Task for GeSnO4 (Cmmm): tune the strain along [010] under uniaxial stress until the density hits 6.29 g/cm³, within 0.01 g/cm³. All runs use PBE in VASP 6.6.1. The setup allows runs at -1.5, -0.75, 0, +0.75 and +1.5 % and at no other settings.

The run at -1.5 % gives 6.41 g/cm³. So far the value is too high, and stretching a crystal usually lowers its density. This points to 0 % as the next setting. It gives 6.33 g/cm³. From the last two runs a straight line gives roughly +0.75 %. We take +0.75 % as the nearest setting. Result: 6.29 g/cm³. That lies close enough to 6.29 g/cm³, and the search ends after three runs.